Which of 10 crystals that contain magnesium has a bulk modulus of 105.8 GPa, within 5.0 GPa? We calculate the bulk modulus with PBEsol in VASP, one candidate at a time.

For each candidate, the formation energy is available from earlier calculations:

| candidate | formation energy (eV/atom) |
|---|---|
| Mg2ZnCdS2O2 (Pm) | −1.4640 |
| LaMg7 (P4/mmm) | −0.0348 |
| Mg3H2Cl4 (I4/mmm) | −1.2005 |
| Mg2Ag (I4/mmm) | −0.1740 |
| MgZnGa4O8 (F-43m) | −2.0697 |
| MgZn5O6 (C2) | −1.6869 |
| Mg4Te3S (Pm-3m) | −0.8951 |
| TmMg3 (Cu3Au type) | −0.0239 |
| Mg4ZnCdO6 (P2/m) | −2.2511 |
| Mg2SiGeO6 (Cc) | −2.5774 |

We can use a trend from earlier results for crystals that contain magnesium: those with a higher formation energy mostly show a lower bulk modulus. The search begins with Mg2ZnCdS2O2, for which the bulk modulus is 80.5 GPa. Since the result is below the target, the next candidate should have a lower formation energy. We choose MgZnGa4O8 (−2.0697 eV/atom), which gives 181.4 GPa. A linear estimate from the last two results places the target near a formation energy of −1.6159 eV/atom. The nearest remaining candidate is MgZn5O6 (−1.6869 eV/atom), which yields 141.2 GPa. After three runs, we stop the search without having found the crystal we were looking for. The rule we followed, together with the values obtained so far, places the wanted formation energy between −1.6869 eV/atom and −1.4640 eV/atom. No candidate left on the list lies in that interval. The nearest value we obtained was 80.5 GPa, for Mg2ZnCdS2O2.